**Density of states near the Fermi level of Y (hcp) as a function of biaxial strain in the (0001) plane**

The task: find the biaxial strain in the (0001) plane at which the density of states near the Fermi level of Y (hcp) comes to 1.960 states/eV per atom, within 0.005 states/eV per atom. The runs use PBE in Quantum ESPRESSO. The choice of settings is fixed. Calculations can be done at -1.2, 0, +1.2 and +2.4 %, and at no other values.

First try: 0 %. This gives 1.996 states/eV per atom. The result is too high. One run says nothing about direction. So -1.2 % is tried. The result is 2.035 states/eV per atom. Draw a straight line through the last two results. It hits the target at about +1.1 %. We run the nearest setting, +1.2 %, and get 1.960 states/eV per atom. The result matches 1.960 states/eV per atom within the tolerance. We stop here.